Question: at which biaxial strain in the (0001) plane does the minimum optical phonon frequency of CaAlSi (P-6m2) reach 100.3 cm⁻¹, within 0.5 cm⁻¹? Calculations with PBE in SIESTA 5.4.2 answer it. Runs are possible only at 0, +0.5, +1 and +1.5 %.

At +1.5 %, the first result is 104.2 cm⁻¹. The first run sits at an end of the available range, and its value is too high. This leaves settings on one side only. The next run uses +1 % and gives 100.0 cm⁻¹. This lies within the tolerance, so the search ends after two runs. The runs, interpolated, place exactly 100.3 cm⁻¹ at roughly +1.036 %.